The task is to find, among 11 crystals of space group P3m1, one with an effective electron mass of 0.061 mₑ ± 0.009 mₑ. The candidates are calculated one after another with RPBE in SIESTA. The structures used here come from an earlier relaxation with PBE. For each candidate, the table lists the band gap obtained in earlier calculations.

| candidate | band gap (eV) |
|---|---|
| Al2Ga4As3P3 | 1.0 |
| Y2Al3BN6 | 1.2 |
| Al2GaIn3N6 | 0.5 |
| Al3Ga2BN6 | 3.0 |
| BeCdHgTe3 | 0.7 |
| Ga3InN4 | 0.7 |
| ZnSiN2 | 0.7 |
| Sc2Al3BN6 | 2.3 |
| Cd2HgSeS2 | 0.5 |
| Mg2Cd2HgSe5 | 0.6 |
| Al2In4As3P3 | 0.6 |

For crystals of space group P3m1, earlier results indicate that a larger band gap mostly goes with a larger effective electron mass. The search uses this relation.

The search begins with Al2Ga4As3P3, and the result is 0.156 mₑ.

This is too high, so a crystal with a smaller band gap is taken next: Al2In4As3P3, with 0.6 eV. It gives 0.063 mₑ.

This matches the target of 0.061 mₑ within the tolerance. The crystal sought has been found.